In this search, the setting that changes is the biaxial strain in the (100) plane, and the goal is a density of 3.26 g/cm³ for Si7Ge3 (Cm), within 0.01 g/cm³. All runs use Tersoff in LAMMPS 22 Jul 2025. The calculations can only be carried out at a fixed set of settings, namely -2, -1, 0, +1 and +2 %.

The first run, at 0 %, gives 3.31 g/cm³.

The value so far is too high. Since stretching a crystal usually lowers its density, the next setting to try is +1 %, on the side this points to. It gives 3.27 g/cm³. This is close enough to the target of 3.26 g/cm³, so the search stops after two runs.